**Search over pressure for a wanted density in Mg2Sn (antifluorite)**

For Mg2Sn (antifluorite), find the pressure that gives a density of 3.711 g/cm³, within 0.006 g/cm³. Method PBEsol, program VASP 6.6.1. Runs are possible only at 0, 0.5, 1 and 1.5 GPa.

Run 1, at 0 GPa, gives 3.627 g/cm³. The result so far is too low, and pressure raises the density. 0.5 GPa is therefore next and gives 3.668 g/cm³. A straight line through the last two results points to about 1.02 GPa. 1 GPa is the nearest setting and gives 3.707 g/cm³. This is within tolerance, and the search ends after three runs.